At which strain along [100] under uniaxial stress does the density of SiGe2Sn3 (Cm) reach 5.21 g/cm³, within 0.01 g/cm³? I answer this with PET-MAD-S 1.6 calculations in UPET 0.3.1. Only the following settings can be used for a run: -3.6, -2.4, -1.2 and 0 %.

The run at 0 % comes first and gives 5.18 g/cm³. So far the result has been too low. Stretching a crystal usually lowers its density, which is why I chose −2.4 % for the next run. The result was 5.25 g/cm³.

A straight line through the last two runs reaches the target at about −1.0 %. The nearest available setting is −1.2 %, which gives 5.21 g/cm³. This result is close enough to the target of 5.21 g/cm³, and I end the search after three runs.

I collect all of the runs in the following table, in the order in which they were made.

```
strain (%)  density (g/cm³)
0                      5.18
−2.4                   5.25
−1.2                   5.21
```